# The density of Nb2Ge2BiSb (P4mm) and the biaxial strain in the (100) plane that delivers it

We set out to find which biaxial strain in the (100) plane gives Nb2Ge2BiSb (P4mm) a density of 9.09 g/cm³, within 0.02 g/cm³, by calculating with PET-MAD-S 1.6 in UPET. The calculations can only be run at a fixed set of settings, however: -1.6, -0.8, 0, +0.8 and +1.6 %.

We begin at +0.8 %, which yields 9.17 g/cm³.

So far the value is too high. Since stretching a crystal usually lowers its density, the next setting to try is +1.6 %, which gives 9.09 g/cm³. That lies within the tolerance, and no further runs are needed.